At which biaxial strain in the (111) plane does the strain normal to the plane of Nb (bcc) reach 4.7 %, within 0.4 %? Calculations with PBEsol in ABINIT 10.8.3 answer this. Only the settings -2.4, -1.2, +1.2 and +2.4 % are available for calculation.

The search opens at +2.4 % with a result of -3.8 %. So far the result is too low, and physics points the way: a crystal that is stretched in a plane usually gets thinner across it. The search therefore tries -1.2 % and obtains 2.1 %. A linear estimate places the target around -2.8 %. We take the nearest setting, -2.4 %, and obtain 4.4 %. The value falls inside the tolerance around the target, which ends the search after three runs.

The following table collects each calculation from the text, in the sequence in which it ran.

```
strain (%)  normal strain (%)
2.4                      -3.8
-1.2                      2.1
-2.4                      4.4
```